The task is to identify which of 10 crystals of space group Cmmm has a band gap of 0.23 eV within 0.05 eV. Candidates are calculated one after another with LDA, using ABINIT. Structural relaxation was carried out with PBE before the calculations reported here. The candidates are listed below together with their mean atomic masses, which are known in advance.

```
candidate  mean atomic mass (u)
YAlIn2N4                   50.2
GeSnO4                     42.6
YAl2InN4                   39.2
NbW                       138.4
ZrSiO4                     30.6
WMo                       139.9
HfSiO4                     45.1
Sc3InN4                    38.2
Mg3SnO4                    32.0
TiSiO4                     23.3
```

Candidates were chosen with reference to earlier results for crystals of space group Cmmm, which show that a higher mean atomic mass mostly goes with a smaller band gap.

1. Starting with WMo, a value of 0.00 eV is obtained.
2. As the value falls short of the target, a candidate with a lower mean atomic mass is chosen, namely NbW (138.4 u), which yields 0.00 eV.
3. With the result below the target, YAlIn2N4 is selected next for its lower mean atomic mass of 50.2 u. This yields 0.26 eV.

As this value lies within the tolerance of the target, the search among the crystals was concluded with this candidate.